Finding the pressure that gives NbInP2I2 (P2/m) a chosen lattice parameter a

Calculations with PBE+D3(BJ) in VASP seek the pressure at which the lattice parameter a of NbInP2I2 (P2/m) equals 5.828 Å, within 0.010 Å. Runs can be made at 0, 1.5, 3 and 4.5 GPa only.

A first calculation at 0 GPa yields 6.093 Å. So far the value was too high. The search moved to 1.5 GPa because pressure usually shortens the lattice parameters. This run gave 5.973 Å. A linear estimate from the last two runs puts the target near 3.3 GPa. The closest setting is 3 GPa, which gives 5.892 Å. A straight line through the last two runs reaches the target at about 4.2 GPa. The nearest available setting is 4.5 GPa. It gives 5.832 Å. This is close enough to the target. The search took four runs in all.